Na2Si2O5 (Ccc2): setting the volume per atom by changing the biaxial strain in the (001) plane

At which biaxial strain in the (001) plane does the volume per atom of Na2Si2O5 (Ccc2) reach 14.341 Å³, within 0.020 Å³? Calculations with MACE-MPA-0 in MACE 0.3.16 answer this. Only the values -0.5, 0, +0.5 and +1 % can be sampled in the calculations.

We start at 0 %. The result is 14.229 Å³.

The value so far is too low. We know that stretching a crystal usually gives it more volume. The next run therefore used +0.5 %. It gave 14.329 Å³. This meets the target of 14.341 Å³ within the tolerance. The search ends.